## Crystals that contain titanium: locating a crystal by its Young's modulus

Calculations with SevenNet-l3i5 in SevenNet 0.13.0, done one candidate at a time, were used to find which of 9 crystals that contain titanium has a Young's modulus of 234 GPa, within 6 GPa.

Known volumes per atom from earlier calculations, per candidate:

| candidate | structure | volume per atom (Å³) |
|---|---|---|
| ZrTi6N7 | C2/m | 10.0 |
| Ti2TaVO8 | P1 | 11.2 |
| TiCo2RuSi8 | P4/mmm | 14.4 |
| TiMoN2 | P-3m1 | 10.1 |
| TiNb2N3 | P-3m1 | 10.6 |
| Ca2TiVO6 | P4/mmm | 11.6 |
| ScTiRuBiO6 | R3 | 12.5 |
| TiCo6Mo | P-6m2 | 11.5 |
| TiInP2 | P4/mmm | 18.6 |

Earlier results for crystals that contain titanium show that those with a larger volume per atom mostly have a lower Young's modulus. That guides the choice here.

I started with ScTiRuBiO6. Result: 86 GPa. Too low. Moving to a smaller volume per atom, I ran ZrTi6N7 (volume per atom 10.0 Å³) and got 362 GPa. A linear estimate through the last two runs gives about 11.2 Å³ in volume per atom. The closest candidate not yet run is Ti2TaVO8, at 11.2 Å³. It gives 192 GPa. Linear estimate from the last two points: volume per atom about 10.9 Å³. Nearest candidate left: TiNb2N3 at 10.6 Å³. Result: 237 GPa. That is close enough to 234 GPa to be within the tolerance, so this crystal is the one sought.